This search goes through 14 films with (110) faces for an electron affinity of 1.76 eV, within 0.10 eV. PBE+D4 calculations in VASP treat one candidate at a time. All geometries come from an earlier relaxation with PBEsol. From earlier calculations, the band gap is known for every candidate:

```
candidate     crystal structure                     film  band gap (eV)
CdSe(110)           zinc blende                   12.9 Å            1.2
RbBr(110)             CsCl type                    8.6 Å            3.6
GaP(110)                      –   10 Å, P at the surface            0.9
AlN(110)              rock salt                   11.5 Å            1.2
In2SbP(110)                   –   8 Å, Sb at the surface            0.5
GaN(110)                      –  11 Å, Ga at the surface            1.6
Si2N2O(110)              Cmc2_1                    4.7 Å            3.4
In2AsP(110)                   –   8 Å, As at the surface            1.1
In2AsN(110)                   –    9 Å, N at the surface            0.2
MgZnO2(110)              P4/mmm                    4.2 Å            1.3
InP(110)                      –    8 Å, P at the surface            1.3
In2SbAs(110)                  –   9 Å, Sb at the surface            0.6
Hg2TeSe(110)             Pmc2_1                    7.7 Å            0.6
RbI(110)              CsCl type                   12.3 Å            3.2
```

Earlier results for films with (110) faces suggest that a larger band gap usually comes with a smaller electron affinity. The search uses this. The first candidate is MgZnO2(110), with an electron affinity of 3.28 eV. Above the target. RbI(110) has a larger band gap, 3.2 eV, and gives 1.70 eV. This is the crystal that was looked for, so the search ends.